### Which of the crystals that contain boron comes closest to a target density?

Calculations with PBE in SIESTA, one candidate at a time, are used to find which of 10 crystals that contain boron has a density of 4.227 g/cm³, within 0.200 g/cm³.

To guide the search, we use the mean atomic mass of each candidate, which is already available:

```
candidate    structure  mean atomic mass (u)
BP         zinc blende                    21
LaPd3B           Pm-3m                    94
LuB2            P6/mmm                    66
GaBP2             P3m1                    36
Mn2GaB2           Cmmm                    40
AlB3As2N2         P3m1                    30
Mg3InB           Pm-3m                    40
YScB2N4           P2/m                    26
YB6              Pm-3m                    22
InB3P4             R3m                    34
```

We can be guided by a trend seen before in crystals that contain boron: those with a higher mean atomic mass mostly have a higher density.

We start with Mn2GaB2. The calculation gives 7.159 g/cm³. This is too high, so we turn to a crystal with a lower mean atomic mass: BP, with 21 u. It gives 2.892 g/cm³. A straight line through the last two results puts the target at a mean atomic mass of about 27 u. Of the remaining crystals, YScB2N4 comes nearest (26 u), and it gives 4.322 g/cm³. We have found the crystal we were looking for, which ends the search.